**Searching crystals that contain zinc for a target Young's modulus**

The aim is to find, among 11 crystals that contain zinc, one with a Young's modulus of 58.5 GPa, within 5.0 GPa. Candidates are calculated one by one with MACE-MPA-0+D3(BJ) in MACE.

From earlier calculations, the candidates have the following formation energies:

| candidate | structure | formation energy (eV/atom) |
|---|---|---|
| MgZnCd2Te4 | Cm | -0.461 |
| ZrZnO3 | C2/m | -2.690 |
| Zn2CdHgS4 | Pm | -0.624 |
| Zn2Be3Cd2Te7 | R3m | -0.266 |
| Zn3In3As2PTe3 | Cm | -0.287 |
| Zn3AlGa2Tl3O12 | Cm | -1.634 |
| Mg2ZnCdCl8 | P-1 | -1.684 |
| Na4Zn2GeSnO8 | P-1 | -1.844 |
| Mg4ZnO5 | I4/mmm | -2.675 |
| Mg3Zn2CdO6 | P3m1 | -2.114 |
| MgZn5O6 | R3 | -1.789 |

Among crystals that contain zinc, earlier results link a higher formation energy to a lower Young's modulus in most cases. The search uses this.

1. First calculated is Na4Zn2GeSnO8: 159.3 GPa.
2. The value exceeds the target, which points to a higher formation energy. MgZnCd2Te4, with -0.461 eV/atom, gives 33.8 GPa.
3. A linear estimate gives a formation energy of about -0.733 eV/atom for the target. Among those left, Zn2CdHgS4 with -0.624 eV/atom is closest, and its value is 55.4 GPa.

This crystal fits the target, and no further candidates are needed.